Calculations with PBEsol, run in the unnamed code, are used to find the biaxial strain in the (001) plane that gives Co3Ir (Cmmm) an in-plane stress of 7.072 GPa within 1.000 GPa. Only the settings -3, -1.5, +1.5 and +3 % are available for runs.

At -3 %, the first calculation yields -15.804 GPa.

As more stretching needs more tensile stress, and the present result is too low, the setting -1.5 % lies on the appropriate side. Its run gives -7.327 GPa.

A linear estimate through the two latest runs gives about +1.0 %. The run at the nearest setting, +1.5 %, yields 6.586 GPa.

This is within the tolerance, and the search ends here.